We search 12 crystals of three elements for a band gap of 1.17 eV. The tolerance is 0.20 eV. Candidates are calculated one at a time with r2SCAN in VASP 6.6.1.

The candidates and their known mean atomic mass:

```
candidate                  mean atomic mass (u)
Ga4As3P (I-42m)                              67
Ag2IBr (P4/mmm)                             106
KSrCl3 (cubic perovskite)                    47
AlGaBi2 (P-4m2)                             129
LuRu2Si2 (I4/mmm)                            87
GePbSe2 (R-3m)                              109
Rb2ClF (R-3m)                                56
In2BiP (P-4m2)                              117
BeH2O2 (P2_12_12_1)                           9
GaCuSe2 (P-4m2)                              73
Mg3CdSe4 (I4/mmm)                            63
RbAgBr2 (R-3m)                               88
```

Earlier results for crystals of three elements show a trend. Those with a higher mean atomic mass mostly have a smaller band gap. We use this to guide the choice.

The first candidate is GePbSe2. Its band gap comes out as 0.32 eV. Below the target, so we move to a lower mean atomic mass. RbAgBr2 (88 u) yields 2.71 eV. The linear estimate from the last two results is a mean atomic mass of about 102 u. Among the remaining candidates, Ag2IBr is nearest, with 106 u. The result is 1.03 eV. This is the crystal we were looking for. Its result matches the target, 1.17 eV.